This run series determines the pressure at which the lattice parameter a of Ta3VSe10 (Amm2) reaches 8.4865 Å, within 0.0080 Å. Each run is a PBEsol calculation in VASP. Calculations are restricted to the settings 0, 0.5, 1 and 1.5 GPa.

The starting setting is 0 GPa. The calculated value there is 8.6017 Å. The current value is too high. It is known that pressure usually shortens the lattice parameters. The search therefore moves to 0.5 GPa, which gives 8.5482 Å. Fitting a straight line to the last two runs gives an estimate of 1.08 GPa. The run is made at 1 GPa, the nearest available setting. The result is 8.4915 Å. This value lies within the tolerance. The search is complete after three runs.